### Matching a wanted band gap within crystals of space group I-42m

The task is to pick out, from 11 crystals of space group I-42m, one with a band gap of 1.385 eV within 0.100 eV. The candidates are calculated singly with PBE in GPAW 26.7.0.

Earlier calculations already give the formation energy of each candidate, listed below.

\begin{tabular}{lr}
\hline
candidate & formation energy (eV/atom) \\
\hline
GeFe2O4 & -1.1170 \\
Zr3GeO8 & -2.9886 \\
KTaAg2S4 & -0.7297 \\
SrZr2PbO6 & -2.8838 \\
ZnCdHg2Te4 & -0.3258 \\
CdCu2SnTe4 & -0.2268 \\
Zn2GaCuSe4 & -0.5954 \\
Mg2GaCuS4 & -0.9938 \\
SrTiAl2O6 & -2.7462 \\
Li2ZnSnS4 & -0.9073 \\
Na2InAgH4O4 & -0.9199 \\
\hline
\end{tabular}

We lean on earlier results for crystals of space group I-42m, in which a higher formation energy mostly goes together with a smaller band gap. The search opens with ZnCdHg2Te4. Its band gap is 0.000 eV. Since we fell short, the next candidate is GeFe2O4, whose formation energy is lower at -1.1170 eV/atom. It comes out at 0.000 eV. To bring the value up to the target, we chose a crystal with a lower formation energy, namely SrTiAl2O6 at -2.7462 eV/atom. The result is 1.385 eV. That matches the target of 1.385 eV, so this crystal is our answer and the search is done.